Selecting from crystals of space group P3m1 by maximum zone-centre phonon frequency without LO shift

This search asks which of 14 crystals of space group P3m1 reaches a maximum zone-centre phonon frequency without LO shift of 210 cm⁻¹, within 20 cm⁻¹. The maximum zone-centre phonon frequency without LO shift is computed for a single candidate at each step, with PBEsol in VASP. Below, each candidate is listed with its mean atomic mass, which we already know.

<table>
<tr><th>candidate</th><th>mean atomic mass (u)</th></tr>
<tr><td>MgCd2Te2Se</td><td>97.2</td></tr>
<tr><td>MgZnCdTe3</td><td>97.5</td></tr>
<tr><td>AlGaIn4As6</td><td>83.8</td></tr>
<tr><td>MgZnHgTe3</td><td>112.2</td></tr>
<tr><td>AlWN2</td><td>59.7</td></tr>
<tr><td>Al2GaPN2</td><td>30.4</td></tr>
<tr><td>Si2Sn</td><td>58.3</td></tr>
<tr><td>LiCrPBr</td><td>42.5</td></tr>
<tr><td>Cd2HgTeS2</td><td>102.9</td></tr>
<tr><td>Cd4TeS3</td><td>84.2</td></tr>
<tr><td>NaPTeSe</td><td>65.1</td></tr>
<tr><td>CaZnHgTe3</td><td>114.8</td></tr>
<tr><td>Hf2Si3C5</td><td>50.1</td></tr>
<tr><td>Be2HgS3</td><td>52.5</td></tr>
</table>

Among crystals of space group P3m1, a higher mean atomic mass has mostly gone with a lower maximum zone-centre phonon frequency without LO shift in earlier results, which helps us decide what to try. Our first calculation is for Hf2Si3C5, and it gives a maximum zone-centre phonon frequency without LO shift of 877 cm⁻¹. We need to come down, so we try a higher mean atomic mass: CaZnHgTe3 at 114.8 u, which gives 218 cm⁻¹. CaZnHgTe3 meets the target with 218 cm⁻¹, after two runs.